## Looking through crystals of space group R-3m that contain antimony for a given density

The question is which of 11 crystals of space group R-3m that contain antimony reaches a density of 5.85 g/cm³ within 0.09 g/cm³. Each candidate gets its own PET-MAD-S 1.6 calculation in UPET.

Each candidate is listed with its mean atomic mass, known beforehand.

```
candidate   mean atomic mass (u)
K2NaAu3Sb2                116.95
MgSn2Sb2                  101.05
CdAg4Sb2                  112.49
LiSbTe2                    95.97
Rb3Au3Sb2                 136.35
InSb                      118.29
LiSbSe2                    71.66
Na3Au3Sb2                 112.92
Rb2KAu3Sb2                130.56
NaLiSb2F12                 31.34
K3Au3Sb2                  118.97
```

In earlier results for crystals of space group R-3m that contain antimony, the mean atomic mass and the density mostly rise together, with a higher mean atomic mass usually meaning a higher density. This guides my choice. The first candidate is Na3Au3Sb2, and its density comes out as 7.45 g/cm³. To bring the value down I go to a lower mean atomic mass: LiSbTe2 at 95.97 u gives 5.63 g/cm³. Going by a straight line through the last two results, the target lies near a mean atomic mass of 98.02 u. The closest remaining candidate is MgSn2Sb2, at 101.05 u, which gives 5.89 g/cm³. The result is close enough to 5.85 g/cm³, which makes this the crystal I was after.